The thickness of a film with (100) faces is sought at which ZnGeN2 (Pna2_1) has a surface energy of 1.521 J/m², to within 0.002 J/m². The surface energy is calculated with PBE using Quantum ESPRESSO 7.5. Calculations are available only at the following settings: 5.5, 8.3, 11 and 13.8 Å.

The first run, at 5.5 Å, gives 1.339 J/m². The first run used the extreme setting at one end of the available range, and its value was already too low. Only settings on one side of it could therefore raise the value, and the next run used 8.3 Å, which gave 1.492 J/m². The last change moved toward the target but fell short, so the next run is at 13.8 Å, further in the same direction. It gives 1.526 J/m². Between 8.3 Å and 13.8 Å, where the target lies, the next run is made at 11 Å. It gives 1.520 J/m². The deviation from the target is within the tolerance. The search therefore ends.